The aim is to identify, among 12 crystals that contain hafnium, a crystal whose Debye temperature is 417.4 K within 20.0 K. Candidates are calculated sequentially with PBEsol, using the unnamed code. Earlier calculations give the following values of volume per atom for the candidates.

| candidate | volume per atom (Å³) |
|---|---|
| Na2HfZnO4 (C2/m) | 11.519 |
| HfB2 (P6/mmm) | 9.733 |
| HfCo4Ge6 (I-42m) | 14.453 |
| HfTi2CN2 (I4/mmm) | 10.349 |
| HfNbCN (I4_1md) | 11.294 |
| HfSiO4 (Pmn2_1) | 10.116 |
| HfNi2 (cubic Laves) | 13.297 |
| ZrHfS4 (I-4m2) | 22.812 |
| HfMoSi (P3m1) | 17.311 |
| Hf6Ta2Si2GeC (C2) | 16.724 |
| Ba2HfTiO6 (P4/mmm) | 13.478 |
| HfTa2Nb2C5 (Imm2) | 11.197 |

Within crystals that contain hafnium, earlier results associate a larger volume per atom mostly with a lower Debye temperature, which guides the choice.

The search begins with HfCo4Ge6, which gives 369.1 K. As the result lies below the target, HfNi2 is chosen next for its smaller volume per atom of 13.297 Å³. It yields 386.0 K. Joining the two latest results by a straight line gives a volume per atom of roughly 11.149 Å³ for the target. Among those left, HfTa2Nb2C5, with 11.197 Å³, lies nearest. Its result is 643.8 K. The result is too high. The next candidate therefore has a larger volume per atom: Na2HfZnO4, at 11.519 Å³, which gives 440.0 K. The volume per atom of the wanted crystal is expected to lie between 11.519 Å³ and 13.297 Å³, according to the results to date and the rule that guided the search. No untried candidate falls within these bounds, so the search ends here. The closest value, 440.0 K, was obtained for Na2HfZnO4.